The band gap of 12 crystals with the cubic perovskite structure is not yet known. One with 1.773 eV, within 0.200 eV, is wanted. They are calculated one at a time with r2SCAN+rVV10 in VASP. The table below gives the formation energy of each candidate, taken from earlier calculations.

```
candidate	formation energy (eV/atom)
LaAgO3	-1.827
HfGeO3	-2.381
LaAlO3	-3.761
CsCdF3	-2.778
KCdF3	-2.701
HfSnO3	-2.700
HfPbO3	-2.880
RuBiO3	-0.911
AlBiO3	-2.352
ScAlO3	-3.285
LaCuO3	-2.352
LaAuO3	-1.665
```

Among crystals with the cubic perovskite structure, those with a higher formation energy mostly have a smaller band gap. Earlier results show this. The search uses it.

The search starts with LaCuO3, whose band gap is 0.000 eV.

The result lies below the target. Next is ScAlO3, with a lower formation energy of -3.285 eV/atom. It gives 1.823 eV.

This crystal meets the target of 1.773 eV. The search stops here.